Problem: determine the strain along [100] under uniaxial stress that gives BaSrTi2O6 (I4mm) a minimum direct gap of 1.79 eV ± 0.01 eV. Method: PBEsol, as run in VASP. The setting can take only the values 0, +1.5, +3 and +4.5 %, and each run uses one of these.

A first calculation at 0 % gives 1.82 eV.

An extreme setting was used first, and the value it produced is above the target. Because no setting lies further out, the search proceeds inward to +1.5 %, which gives 1.80 eV.

The target is reached within the tolerance after two runs, and the search ends here.